# Target work function within a set of films that contain germanium

Using the unnamed code with PBEsol, the work function is calculated for candidates from 10 films that contain germanium, one at a time, until one reaches 4.56 eV within 0.03 eV. The candidates and their mean nearest-neighbour distance, as obtained in earlier calculations, are tabulated below.

```
candidate           crystal structure                    film  mean nearest-neighbour distance (Å)
ThGe2(001)                       Cmcm                   4.0 Å                                2.668
NiGe(001)                        Pnma                   8.6 Å                                2.331
Si2GeSnC2(100)                   Imm2                   9.3 Å                                2.009
CoNi2IrSi2Ge2(001)                  –  9 Å, Ir at the surface                                2.328
ZrTiSi2Ge2(100)                    C2                   8.7 Å                                2.571
Si5Ge4C(100)                     Imm2                   7.5 Å                                2.178
PdGe(010)                        Pnma                   7.2 Å                                2.454
Co5Si3Ge2(100)                   C2/m                   6.0 Å                                2.301
NiPd2RuGe2(001)                 P-4m2                   6.4 Å                                2.529
MnPdGe(10-10)                   P-62m                   4.1 Å                                2.542
```

The choice is guided by earlier results for films that contain germanium, in which a larger mean nearest-neighbour distance usually accompanies a smaller work function. The first candidate is Co5Si3Ge2(100), whose work function comes out at 4.85 eV. This is too high, so a crystal with a larger mean nearest-neighbour distance comes next: PdGe(010), whose mean nearest-neighbour distance is 2.454 Å. It gives 4.59 eV. This meets the target of 4.56 eV to within tolerance, and the search among the crystals ends.